Which of 9 crystals with the cubic Laves structure that contain platinum has a transverse speed of sound of 1.773 km/s, within 0.030 km/s? We calculate the transverse speed of sound for one candidate at a time, with PET-OMAD-S in UPET 0.3.1. We already have the mean nearest-neighbour distance for all candidates from earlier calculations. They are listed below.

| candidate | mean nearest-neighbour distance (Å) |
|---|---|
| MgPt2 | 2.77 |
| LaPt2 | 2.91 |
| NaPt2 | 2.80 |
| BaPt2 | 2.96 |
| CdPt2 | 2.78 |
| LiPt2 | 2.75 |
| InPt2 | 2.81 |
| ScPt2 | 2.77 |
| Cu2Pt | 2.50 |

The mean nearest-neighbour distance helps us here. In earlier results for crystals with the cubic Laves structure that contain platinum, crystals with a larger mean nearest-neighbour distance mostly had a lower transverse speed of sound.

1. The search begins with NaPt2, which gives 2.379 km/s.
2. The result is too high. A crystal with a larger mean nearest-neighbour distance should help. We choose BaPt2, at 2.96 Å, and get 1.766 km/s.

This crystal meets the target of 1.773 km/s. The search ends after two runs.